## Selection of crystals that contain iodine by band gap

The objective is to find, among 15 crystals that contain iodine, a crystal whose band gap is 0.6 eV within 0.1 eV. Each candidate is calculated separately with PBEsol in VASP 6.6.1. The following table summarises the volume per atom of the candidates, taken from earlier calculations.

```
candidate     structure  volume per atom (Å³)
AgI         zinc blende                  33.5
NaI           NiAs type                  33.0
AgI                Imm2                  33.5
PbTeI6               Cm                  37.5
CuAgI2            I-42d                  29.6
CuI           NiAs type                  22.2
NaI                  P1                  33.7
CuI         zinc blende                  26.3
NaI            P6_3/mmc                  40.4
NaHI             P4/nmm                  20.9
NaI         zinc blende                  44.1
CaAgI            P4/nmm                  29.0
Na2I       antifluorite                  39.8
Cs2IBr             R-3m                  51.0
PbI2          CdI2 type                  41.8
```

For crystals that contain iodine, earlier results indicate that the band gap is mostly larger where the volume per atom is larger. This trend is used to select the next candidate.

The search begins with AgI (zinc blende). Its band gap is calculated as 1.2 eV.

The result lies above the target, so CuAgI2 is taken next because of its smaller volume per atom of 29.6 Å³. It gives 1.0 eV.

Using a linear estimate from the last two results, the target corresponds to a volume per atom of about 21.8 Å³. CuI (NiAs type) is closest with 22.2 Å³, and its calculation yields 0.5 eV.

This is the crystal in question, and no further candidates are examined.